The search covers 10 crystals that contain rubidium, with the aim of finding an elastic constant C13 of 20.02 GPa (tolerance 0.70 GPa). Candidates were calculated one after another with PET-OMAD-S in UPET. The formation energy of each candidate, taken from earlier calculations, is listed below.

| candidate | formation energy (eV/atom) |
|---|---|
| RbGaSbH (P3m1) | -0.3276 |
| Rb3Ag3Bi2 (P-6m2) | 0.1446 |
| RbLaAsCl (R3m) | -1.4518 |
| RbSr2AsI2 (P-6m2) | -1.4404 |
| RbScS2 (R-3m) | -1.7835 |
| RbLuS2 (R-3m) | -1.7244 |
| RbLiH2 (P4/mmm) | -0.0285 |
| RbMgBi (P4/nmm) | -0.4922 |
| RbLuSe2 (R-3m) | -1.5581 |
| RbLuTe2 (R-3m) | -1.1584 |

Earlier results for crystals that contain rubidium show that those with a higher formation energy mostly have a lower elastic constant C13. This trend guided the choice of candidates.

Starting with RbLuS2, the elastic constant C13 comes out as 26.72 GPa. This is above the target, so a crystal with a higher formation energy was chosen next: RbLuTe2, whose formation energy is -1.1584 eV/atom. It gives 20.10 GPa. This crystal is the one sought, and the search ends after two runs.